In this exercise we look among 13 crystals that contain oxygen for one with a band gap of 3.46 eV, within 0.20 eV. The band gap is calculated for one candidate at a time with HSE06 in VASP. Before these calculations, all structures were relaxed with a different method, r2SCAN.

To guide the choice, the table below lists the mean atomic mass of each candidate, which is already known.

\begin{tabular}{lrr}
\hline
candidate & structure & mean atomic mass (u) \\
\hline
TaSbO5 & Cmcm & 54.67 \\
Ta2Pb3O8 & C2 & 85.50 \\
HfPbO3 & I4/m & 86.74 \\
Sr2ZrSnO6 & I4/m & 48.12 \\
GaPO4 & P3\_121 & 27.45 \\
Mg3Sc2Al3InO12 & Cm & 26.22 \\
NbPbNO2 & P4/mmm & 69.22 \\
BaO & NiAs type & 76.66 \\
KBe2BO3F2 & R32 & 17.10 \\
Ca3Mn2O8 & R-3m & 27.55 \\
Ba2Bi2O5 & P2\_1/c & 85.85 \\
LuYSi2O7 & C2 & 39.28 \\
LaSc2AlO6 & Pmn2\_1 & 35.18 \\
\hline
\end{tabular}

Since earlier results for crystals that contain oxygen show that those with a higher mean atomic mass mostly have a smaller band gap, we let the mean atomic mass guide our choice.

Our first choice is Sr2ZrSnO6. Its band gap is 5.84 eV. The result lies above the target. Following the rule of thumb, we pick a crystal whose mean atomic mass is higher, namely BaO (76.66 u), and obtain 3.83 eV. A straight line through the last two results puts the target at a mean atomic mass of about 81.91 u. Of the candidates left, Ta2Pb3O8 is closest, at 85.50 u. It gives 4.18 eV. The rule of thumb fails for Ta2Pb3O8, whose result lies further from the target than before. The mean atomic mass alone does not settle the matter, and we carry on. Because the value is above the target, we look for a higher mean atomic mass and take HfPbO3 (86.74 u). Its result is 3.45 eV. With this result the search is over, because this crystal is the one being sought.